A search among crystals that contain nitrogen for a chosen longitudinal speed of sound

The search covered 16 crystals that contain nitrogen, and the aim was a longitudinal speed of sound of 5.23 km/s, within 0.20 km/s. The longitudinal speed of sound was obtained for each candidate in turn with PBEsol in VASP 6.6.1.

Earlier calculations had already given the volume per atom for every candidate. These values are collected below.

```
candidate  structure  volume per atom (Å³)
TaN         wurtzite                  12.8
In4AsPN2       P-42m                  20.6
TiIn3N4        Pm-3m                  12.0
YSc2AlN4        Cmmm                  11.3
WN2            P-6m2                   9.5
Sc2AlN3       I4/mmm                  10.4
Ga4SbN3        P-43m                  15.0
Hf2TeN2        P-3m1                  15.9
GaIn3N4        P-4m2                  14.4
Sc4AlN5         C2/m                  10.7
HfN         wurtzite                  14.4
B3AsPN          P3m1                  10.4
Al6As5N         P31m                  20.1
AlBN2            R3m                   8.2
TaMoN            R3m                  12.5
NbVN2           P3m1                  11.6
```

The selection was guided by earlier results for crystals that contain nitrogen, in which the longitudinal speed of sound was mostly lower where the volume per atom was larger.

1. The search began with TaMoN, which gave 5.66 km/s.
2. Since the result was too high, the search moved to TaN, a crystal with a larger volume per atom of 12.8 Å³. Its value was 5.34 km/s.

With this, the crystal in question had been found, and the search concluded.